**A target maximum zone-centre phonon frequency without LO shift among crystals of three elements**

We're looking among 9 crystals of three elements for one with a maximum zone-centre phonon frequency without LO shift of 813.5 cm⁻¹, give or take 20.0 cm⁻¹. Each candidate is calculated with PET-MAD-S 1.6 in UPET, one after the other. The table below lists the mean nearest-neighbour distance for every candidate, taken from earlier calculations.

\begin{tabular}{lrr}
\hline
candidate & structure & mean nearest-neighbour distance (Å) \\
\hline
Si4SnC5 & I-4 & 1.918 \\
Sc2CuAg & P4mm & 2.798 \\
GaInSb2 & P-4m2 & 2.717 \\
LiTl2Bi & Heusler & 3.350 \\
SrZnF4 & P4/mmm & 2.277 \\
Y2InN3 & P-3m1 & 2.401 \\
TiSi4C5 & I-4m2 & 1.901 \\
NaSrSb & P-62m & 3.251 \\
ZrWSi4 & C2/m & 2.628 \\
\hline
\end{tabular}

So for crystals of three elements, the earlier results suggest a rule: when the mean nearest-neighbour distance is larger, the maximum zone-centre phonon frequency without LO shift is mostly lower. We use that to pick candidates.

1. Let's begin with TiSi4C5. Its maximum zone-centre phonon frequency without LO shift is 890.9 cm⁻¹.
2. The value is above the target, so we move to Si4SnC5, with its larger mean nearest-neighbour distance of 1.918 Å. It gives 809.7 cm⁻¹.

Since the result is within the tolerance of the target value, this is the crystal we wanted.